# Finding the biaxial strain in the (001) plane at which Cs2SnCl6 (Fm-3m) reaches a target density

Here the biaxial strain in the (001) plane is varied until the calculated density of Cs2SnCl6 (Fm-3m) lies within 0.01 g/cm³ of 3.28 g/cm³. All runs use PBE in VASP. No runs can be made between the listed settings, which are -2, -1, 0, +1 and +2 %.

A first calculation at 0 % yields 3.21 g/cm³. It is known that stretching a crystal usually lowers its density. With the value so far too low, the workflow continues on the side this indicates and calculates -1 %, which yields 3.24 g/cm³. The linear estimate from the last two runs is about -2.3 %. Taking the nearest available setting, -2 %, the calculation gives 3.28 g/cm³. The result is within the tolerance, so the workflow accepts it and stops the search.